Locating the thickness of a film with (0001) faces that yields a desired surface energy for Te (P3_221)

For Te (P3_221), we vary the thickness of a film with (0001) faces until the surface energy matches 0.347 J/m² to within 0.008 J/m², calculated with PET-MAD-S 1.6 in UPET 0.3.1. Runs can be carried out only at 4, 9.9, 15.9 and 21.9 Å, with no intermediate settings.

Starting from 15.9 Å, the calculation gives 0.498 J/m². This is too high, and one run does not show which direction lowers it. A second run at 21.9 Å gives 0.503 J/m². The last step went the wrong way, so 4 Å, on the other side, is next. It gives 0.342 J/m². The search is complete after three runs, since this value matches the target within the tolerance.